# Tuning the strain along [100] under uniaxial stress to reach a chosen uniaxial stress for Mg2SiGeN4 (Pc)

Using LDA in VASP 6.6.1, we searched for the strain along [100] under uniaxial stress at which the uniaxial stress of Mg2SiGeN4 (Pc) equalled 2.90 GPa within 0.50 GPa. The available settings were -2, -1, +1 and +2 %, and no calculations were made between or beyond them.

A first run was made at +2 %. It gave 5.40 GPa.

The result so far was too high. Since more stretching needs more tensile stress, the next run used -1 %, which gave -2.55 GPa.

From the last two runs, a linear estimate put the target at about +1.1 %. The nearest setting we could use was +1 %. It gave 2.65 GPa.

The result was close enough to 2.90 GPa, within the tolerance, and the search stopped here.